Finding the biaxial strain in the (001) plane at which LiScTeS (Pmm2) reaches a target mean nearest-neighbour distance

We look for the biaxial strain in the (001) plane that brings the mean nearest-neighbour distance of LiScTeS (Pmm2) to 2.477 Å (tolerance 0.002 Å), using PET-OMat-S in UPET. Runs are possible only at -3, -2, -1 and 0 %.

We start at 0 % and get 2.516 Å. Because stretching a crystal usually moves its atoms apart, a value that is too high calls for a step toward -1 %. That run yields 2.501 Å. The last two runs, joined by a straight line, point to about -2.6 %. The next run, at -3 %, the nearest available setting, gives 2.476 Å. This meets the target of 2.477 Å within the tolerance, and the search stops.

In order of execution, the runs are as follows.

| strain (%) | mean nearest-neighbour distance (Å) |
|---|---|
| 0 | 2.516 |
| -1 | 2.501 |
| -3 | 2.476 |